Searching crystals with the half-Heusler structure for a given maximum zone-centre phonon frequency without LO shift

This section searches 10 crystals with the half-Heusler structure for a maximum zone-centre phonon frequency without LO shift of 202 cm⁻¹, with a tolerance of 9 cm⁻¹. We compute the maximum zone-centre phonon frequency without LO shift of one candidate after another with SevenNet-l3i5 in SevenNet. Previous calculations provide the mean nearest-neighbour distance of all candidates, and the following table summarizes them.

| candidate | mean nearest-neighbour distance (Å) |
|---|---|
| SrMgGe | 3.061 |
| MnAuSi | 2.624 |
| NbFeSb | 2.585 |
| MnNiSb | 2.552 |
| MnPdSb | 2.705 |
| CoWSi | 2.406 |
| MnAgSi | 2.602 |
| ThPtSn | 2.954 |
| CuPtSb | 2.647 |
| VCoSi | 2.359 |

The choice of the next candidate follows a trend seen in earlier results for crystals with the half-Heusler structure: a larger mean nearest-neighbour distance mostly comes with a lower maximum zone-centre phonon frequency without LO shift. We take MnAuSi first and obtain a maximum zone-centre phonon frequency without LO shift of 123 cm⁻¹. We are below the target and move to VCoSi, whose mean nearest-neighbour distance of 2.359 Å is smaller. This gives 358 cm⁻¹. Drawing a straight line through the two latest results, we expect the target at a mean nearest-neighbour distance of roughly 2.535 Å. MnNiSb, with 2.552 Å, lies nearest among the rest. It yields 206 cm⁻¹. With this crystal the search reaches its goal. It takes three runs in all.